# Screening crystals of space group C2/m that contain oxygen for a target minimum direct gap

The question is which of 12 crystals of space group C2/m that contain oxygen has a minimum direct gap of 5.150 eV, within 0.100 eV. We calculate the minimum direct gap with MS2 in VASP, one candidate at a time. Before these calculations, the structures had already been relaxed with r2SCAN. The mean atomic mass is already known for each candidate and is listed in the table below.

```
candidate  mean atomic mass (u)
Zn2As2O7                     36
Y2Ge2O7                      40
ZrHf2TiO8                    52
Y2Hf2O7                      59
Y2Ti2O7                      35
ZrHf2GeO8                    54
Y2Si2O7                      31
WPb2O5                       85
Hf2N2O                       80
Al2O3                        20
MoPb2O5                      74
Pb2SO5                       66
```

Among crystals of space group C2/m that contain oxygen, a higher mean atomic mass has mostly gone together with a smaller minimum direct gap in earlier results. That trend helps decide which candidate to try next. The first candidate is Al2O3, and its minimum direct gap comes out as 5.430 eV. The target lies lower, so we went to a crystal with a higher mean atomic mass: Y2Si2O7, at 31 u, which gives 5.166 eV. The result lies close enough to 5.150 eV, which makes this crystal the one we wanted. The search ended after two runs.